### Finding a crystal with a wanted effective hole mass among crystals of space group Pm

Using PBEsol in VASP 6.6.1, we will calculate the effective hole mass of 16 crystals of space group Pm one by one until we find one at 0.794 mₑ, allowing a deviation of 0.090 mₑ. Before we start, let's look at the minimum direct gap of each candidate, as found in earlier calculations.

```
candidate	minimum direct gap (eV)
Zr2SnPb3O9	2.73
LaYH2O4	4.01
Al3Ga2InSb6	0.56
AlGa5As6	0.60
Zn2Pb2Te3S	0.34
AlGa5P6	1.49
TaVO5	1.32
Mg3HgSe4	1.15
Sc4AlGaIn4N10	1.71
Cd2SeSO6	3.31
Na2TeH2O	1.48
NaLiLa2Sn4O12	2.32
Al7GaP8	1.73
TiSi2GeO8	1.35
MgZn7Te8	1.27
YMgGaSnN4	0.88
```

Here a trend helps: among crystals of space group Pm, a larger minimum direct gap mostly goes with a larger effective hole mass, according to earlier results. This guides which candidate to try next.

First on the list is LaYH2O4, which gives an effective hole mass of 2.205 mₑ. The value lies above the target. A crystal with a smaller minimum direct gap is therefore next: NaLiLa2Sn4O12, whose minimum direct gap is 2.32 eV. It gives 2.569 mₑ. The result for NaLiLa2Sn4O12 moved away from the target, against the rule of thumb. So minimum direct gap is not all that counts, and the search continues. Because the result is too high, we choose Al3Ga2InSb6, whose minimum direct gap of 0.56 eV is smaller. Its result is 0.098 mₑ. Using a straight line through the two latest results, the estimate is a minimum direct gap of about 1.06 eV. Of the candidates left, Mg3HgSe4 (1.15 eV) is closest, and its result is 0.351 mₑ. Because the result is too low, we choose Sc4AlGaIn4N10, whose minimum direct gap of 1.71 eV is larger. Its result is 0.732 mₑ. This is the crystal we were looking for, so the search is finished.